Adjusting the strain along [010] under uniaxial stress to set the uniaxial stress of HfTiN (Cmmm)

For HfTiN (Cmmm), the question is which strain along [010] under uniaxial stress brings the uniaxial stress to -4.66 GPa, within 0.80 GPa. Runs with PBE in the unnamed plane-wave code settle it. Calculations are available only at the following settings: -2.4, -1.2, +1.2 and +2.4 %.

We begin at +2.4 % and obtain 7.52 GPa.

It helps here to recall that more stretching needs more tensile stress. The value obtained so far is too high, so the next run uses +1.2 %, on the side this indicates, and yields 3.96 GPa.

By a linear estimate from the two latest runs the target lies at about -1.7 %, so the next run is made at -1.2 %, the nearest setting available. It gives -4.38 GPa.

This is close enough to the target, and no further run is needed.